Determination of the biaxial strain in the (0001) plane at which ReW2MoS8 (P-6m2) attains a specified volume per atom

The volume per atom of ReW2MoS8 (P-6m2) is to be brought to 16.71 Å³, within 0.05 Å³, by adjusting the biaxial strain in the (0001) plane. Each run is a PBE+D3(BJ) calculation in GPAW. The settings open to calculation are restricted to -2, -1, 0, +1 and +2 %.

The initial run is made at 0 % and gives 17.22 Å³. The value so far is too high. Since stretching a crystal usually gives it more volume, the next setting is -2 %, which gives 16.73 Å³. The result meets the target within the tolerance, and the search stops here, after two runs.